Using PET-OMat-S in UPET 0.3.1, I calculate the mean nearest-neighbour distance of 13 crystals that contain iron one by one until one comes to 2.63 Å, within 0.02 Å. The mean atomic mass of each candidate is already known and listed below.

| candidate | structure | mean atomic mass (u) |
|---|---|---|
| CrFeCN | P3m1 | 33.5 |
| FeCu2GeS4 | I-42m | 48.0 |
| SrFePt | Imma | 112.8 |
| Fe5Co3NiPt | Amm2 | 71.0 |
| MnFe | Cmme | 55.4 |
| MnFe4Ni3Pt2 | Pm | 84.5 |
| BaFe2As2 | I4/mmm | 79.8 |
| Fe7Co | Cmmm | 56.2 |
| Fe2CoPb | F-43m | 94.5 |
| FeCo3Si2 | P3m1 | 48.1 |
| FePd | P3m1 | 81.1 |
| RbZr2FeO6 | Amm2 | 42.0 |
| FeCoNi9Pt | P3m1 | 69.8 |

Among crystals that contain iron, earlier results show that a higher mean atomic mass mostly comes with a larger mean nearest-neighbour distance. So I use the mean atomic mass to decide which candidate to try. I begin the search with CrFeCN and obtain 1.90 Å. The result is below the target. I therefore choose Fe2CoPb, with a higher mean atomic mass of 94.5 u, and get 2.64 Å. That fits 2.63 Å within the tolerance, and the search ends after two runs.